The pressure at which CaSnO3 (R-3) has a lattice parameter a of 5.456 Å (tolerance 0.005 Å) is determined from a series of PBEsol calculations with VASP 6.6.1. Calculations are available only at 0, 3, 6, 9 and 12 GPa.

An initial calculation at 0 GPa gives 5.512 Å. It is known that pressure usually shortens the lattice parameters. As the value so far is too high, the search continued with 3 GPa. The result was 5.483 Å. The straight line through the previous two results meets the target at roughly 5.8 GPa, so the next run is at 6 GPa, the closest setting available. It gives 5.458 Å. The deviation from the target 5.456 Å is within the tolerance, so the search stops here.